The effective electron mass of crystals of space group R3m: a search for a target value

Which of 11 crystals of space group R3m has an effective electron mass of 0.325 mₑ, within 0.010 mₑ? To find out, the effective electron mass is calculated for one candidate at a time with PBEsol in CP2K.

The band gap of every candidate is already known from earlier calculations, as the following table shows.

| candidate | band gap (eV) |
|---|---|
| Al2Ga3As2P3 | 1.087 |
| BaSrZr2O6 | 3.146 |
| BaSrHf2O6 | 3.595 |
| Cu2IBr | 0.332 |
| Si3Sn2C5 | 0.664 |
| GaBAsP | 0.586 |
| ScZnAlO4 | 2.422 |
| BaSrTi2O6 | 2.112 |
| AlInCdO4 | 0.962 |
| MgAlGa3CdO8 | 2.328 |
| Al8As5P3 | 1.219 |

In earlier results for crystals of space group R3m, a larger band gap has mostly been accompanied by a larger effective electron mass. We use this trend to decide which of the candidates to examine.

The first candidate is BaSrTi2O6, and its effective electron mass comes out as 0.807 mₑ.

Being above the target, the result points toward a smaller band gap, so we calculate Cu2IBr (0.332 eV) and find 0.104 mₑ.

From the last two points, a straight line reaches the target at a band gap of about 0.892 eV. We therefore calculate AlInCdO4, whose band gap of 0.962 eV is closest, and obtain 0.211 mₑ.

Since the value lies below the target, we turn to a crystal with a larger band gap, namely Al8As5P3 with 1.219 eV, and obtain 0.323 mₑ.

This crystal is therefore the one the search was looking for.